There are 9 crystals of space group I4/m to choose from. We want one whose minimum direct gap is 3.0 eV, within 0.1 eV, and we calculate one candidate at a time with revPBE in GPAW. The atomic positions and cell shapes had already been relaxed with PBE. The present calculations start from those structures.

The table below gives the mean atomic mass of each candidate, which is known in advance.

```
candidate	mean atomic mass (u)
Ga2Te5	111
Tl2Te5	150
Ca2ScNbO6	31
Sr2HfSnO6	57
Sr2ScNbO6	41
Sr2HfPbO6	66
B2Te5	94
In2Te5	124
Sr2HfTiO6	50
```

For crystals of space group I4/m, earlier results suggest a pattern. Where the mean atomic mass is higher, the minimum direct gap is mostly smaller. We let this guide the search.

We begin with Sr2HfTiO6. Its minimum direct gap comes out as 2.7 eV. The value is below the target. We therefore choose Sr2ScNbO6, which has a lower mean atomic mass of 41 u, and obtain 3.1 eV. We are now within the tolerance, so this is the crystal the search was meant to find.